Searching crystals of space group R3 that contain oxygen for a target band gap

The question is which of 16 crystals of space group R3 that contain oxygen reaches a band gap of 3.47 eV, with a tolerance of 0.10 eV. LDA calculations in SIESTA test one candidate at a time. Before these calculations, all structures had been relaxed with r2SCAN.

The known mean atomic masses of the candidates are listed below.

| candidate | mean atomic mass (u) |
|---|---|
| TaNbAg2O6 | 58.56 |
| Sc2AlBiO6 | 42.19 |
| AlFe2BiO6 | 44.36 |
| LiTi2BiO6 | 40.76 |
| Mg2TiSiO6 | 22.06 |
| Y2GaInO6 | 45.83 |
| AlRu2BiO6 | 53.41 |
| TaV2MoO6 | 47.48 |
| Sc2GaInO6 | 37.04 |
| TiCd2SnO6 | 48.74 |
| Y2GaTlO6 | 54.79 |
| ZnCuSn2O6 | 46.23 |
| Y2ScGaO6 | 38.85 |
| NaZr2BiO6 | 51.04 |
| Hf2ZnCuO6 | 58.19 |
| Y2AlGaO6 | 37.05 |

The choice rests on earlier results for crystals of space group R3 that contain oxygen, in which a higher mean atomic mass mostly comes with a smaller band gap.

1. The first candidate is ZnCuSn2O6, and its band gap comes out as 0.00 eV.
2. The value falls short, so the next candidate has a lower mean atomic mass: Mg2TiSiO6 (22.06 u), giving 3.38 eV.

This crystal is the one that was looked for, so the search ends here.